We look for the biaxial strain in the (0001) plane that brings the minimum direct gap of CdSe (wurtzite) to 0.584 eV, within 0.004 eV, using PBE+D3(BJ) calculations in CP2K. The accessible settings are limited to -3, -2, -1 and 0 %.

At 0 % the first run gives 0.603 eV. Since the first run sat at one end of the range and came out too high, only the settings on the opposite side are left. −2 % is next and gives 0.557 eV. A linear estimate from the last two runs gives about −0.8 %. The next run uses the nearest setting, −1 %, and gives 0.586 eV. That is within the tolerance. The search stops here, after three runs.